# Dependence of the minimum direct gap of BN (wurtzite) on the shear strain between [1-100] and [11-20]

The question here is which shear strain between [1-100] and [11-20] gives BN (wurtzite) a minimum direct gap of 8.081 eV, within 0.020 eV. It is answered by a series of optPBE-vdW calculations in VASP 6.6.1. Calculations are available only at the settings 0, +1.12, +2.25 and +3.38 %.

At 0 %, the first calculation yields 8.315 eV.

First run: extreme setting, value too high. Only the settings on one side remain, so +2.25 % comes next. Result: 8.085 eV.

This is close enough to the target of 8.081 eV, and the search stops.